Target mean nearest-neighbour distance of Co (fcc): scan over strain along [111] under uniaxial stress

The mean nearest-neighbour distance of Co (fcc) was to be brought to 2.492 Å, within 0.001 Å, by choice of the strain along [111] under uniaxial stress. The runs used MEAM in LAMMPS. The set of settings was fixed in advance at 0, +0.5, +1 and +1.5 %, so runs could be made at these values only.

At 0 %, the first run gave 2.501 Å.

After the first run at an extreme setting gave a value that was too high, the search was limited to settings on one side. The result for +0.5 % was 2.498 Å.

A straight line through the last two runs reached the target at about +1.50 %. The nearest setting available, +1.5 %, gave 2.491 Å.

The value lay within the tolerance, which ended the search.